Setting biaxial strain in the (001) plane so that Hf2SiSnO8 (I-4m2) has the wanted density

Which biaxial strain in the (001) plane gives Hf2SiSnO8 (I-4m2) a density of 7.680 g/cm³, within 0.030 g/cm³? Each run is a PET-OMAD-S calculation in UPET. Only the settings -3, -1.5, 0, +1.5 and +3 % are open for runs.

Initial setting 0 % gives 7.382 g/cm³.

The value so far is too low. Since stretching a crystal usually lowers its density, the next setting is -3 %, which gives 7.681 g/cm³.

This is within the tolerance, so the search ends.